# Finding the biaxial strain in the (010) plane that gives Si2N2O (Cmc2_1) a chosen mean nearest-neighbour distance

We want to find the biaxial strain in the (010) plane at which the mean nearest-neighbour distance of Si2N2O (Cmc2_1) comes to 1.681 Å, to within 0.001 Å, and use PBE+D3(BJ) calculations in CP2K for this purpose. We cannot choose the setting freely, because runs are possible only at -3, -1.5, 0, +1.5 and +3 %.

At 0 %, the starting point, the result is 1.673 Å.
Our current result is too low. We know from physics that stretching a crystal usually moves its atoms apart. This points to +3 % as the next setting, and the calculation gives 1.689 Å.
A straight line through the last two runs reaches the target at about +1.5 %. The nearest setting available is +1.5 %, which gives 1.682 Å.
Since this lies within the tolerance, no further runs are needed. In total the search took three runs.

The runs described above are listed in the next table in the order in which they were made.

| strain (%) | mean nearest-neighbour distance (Å) |
|---|---|
| 0 | 1.673 |
| 3 | 1.689 |
| 1.5 | 1.682 |